Tuning the volume per atom of LuRuB (P-62m) by biaxial strain in the (0001) plane

At which biaxial strain in the (0001) plane does the volume per atom of LuRuB (P-62m) come to 13.800 Å³? The tolerance is 0.030 Å³. Runs are done with PBEsol in VASP 6.6.1. The choice is limited to -2, -1, 0, +1 and +2 %. Runs at other settings are not possible.

Run 1, at 0 %: 13.683 Å³. Current value: too low. Since stretching a crystal usually gives it more volume, the search moves toward +1 %. The run at +1 % gives 13.820 Å³. This is within the tolerance. The search ends here. By interpolation, the setting for exactly 13.800 Å³ is about +0.85 %.